Objective: an effective electron mass of 0.88 mₑ ± 0.01 mₑ for SrCaHf2O6 (I-42m), reached by adjusting the biaxial strain in the (001) plane. Method: r2SCAN, run in the unnamed code. The search is confined to -3.6, -2.4, -1.2 and 0 %, since runs are possible at these settings only.

The initial calculation is made at 0 % and returns 0.82 mₑ. Setting -1.2 % was chosen next. The first run, at the end of the available range, had given a value below the target, which leaves only settings on one side. The run with -1.2 % gives 0.87 mₑ. This agrees with the target within tolerance, which ends the search.